This search looks for the thickness of a hydrogen-capped film with (001) faces that brings the band gap of Si (diamond) to 2.03 eV, to within 0.05 eV, using PBE calculations in ABINIT. Runs are available only at the following settings: 5.5, 8.2, 10.9 and 13.7 Å.

The initial run is made at 10.9 Å and gives 1.20 eV. Too low, but a single run cannot show which way to move. The second run, at 5.5 Å, yields 2.02 eV. This is within the tolerance of the target, and the search ends after two runs.